# Finding the share of Al replaced by Ga that gives Al2AsP (P-4m2) the wanted density

The goal is a density of 3.816 g/cm³ for Al2AsP (P-4m2), within 0.080 g/cm³. We change the share of Al replaced by Ga and calculate the density with PBE, using VASP 6.6.1. You can run the calculation at 0, 25, 50, 75 and 100 %, but at no other setting.

Run 1 is at 100 %. We get 4.581 g/cm³.

The first setting was at the edge of the range. Its result is too high. The remaining settings all lie on one side of it. Next comes 50 %, which gives 3.788 g/cm³.

This lies within the tolerance. The search took two runs.